**Which of the crystals of space group I4/mmm that contain oxygen has the wanted volume per atom**

I looked for a crystal among 9 crystals of space group I4/mmm that contain oxygen whose volume per atom is 13.89 Å³, allowing 0.20 Å³ either way, using r2SCAN in GPAW on one candidate at a time. Each candidate is listed with its mean atomic mass, known beforehand.

| candidate | mean atomic mass (u) |
|---|---|
| Sb2SeO2 | 70.90 |
| P2SeO2 | 34.58 |
| NaAgO | 48.95 |
| Sc2TeO2 | 49.90 |
| As2SeO2 | 52.16 |
| Bi2SeO2 | 105.79 |
| Ba3SnO4 | 74.34 |
| SrO2 | 39.87 |
| Ba2NbO4 | 61.65 |

The choice is guided by earlier results for crystals of space group I4/mmm that contain oxygen, where a higher mean atomic mass has mostly come with a larger volume per atom.

1. For Sb2SeO2, the first candidate, I get 16.90 Å³.
2. Too high, so I move to a lower mean atomic mass and pick SrO2 (39.87 u). The result is 13.99 Å³.

That matches the target of 13.89 Å³, so the search ends here after two runs.